## Ba3HfTi2O9 (Pmm2): setting the minimum direct gap by biaxial strain in the (001) plane

Search log for Ba3HfTi2O9 (Pmm2): which biaxial strain in the (001) plane gives a minimum direct gap of 2.990 eV, with a tolerance of 0.009 eV? Each point is an r2SCAN calculation in GPAW 26.7.0. Of all possible settings, only -0.8, 0, +0.8 and +1.6 % can be used in a run.

A first run is made at 0 % and gives 2.937 eV. Below target so far. To find out which way to go, the next run is at +1.6 % and gives 2.823 eV.

Drawing a straight line through the two latest results puts the target at about −0.74 %, so −0.8 % is used as the nearest available setting. Result: 2.995 eV. Close enough to 2.990 eV. Done after three runs.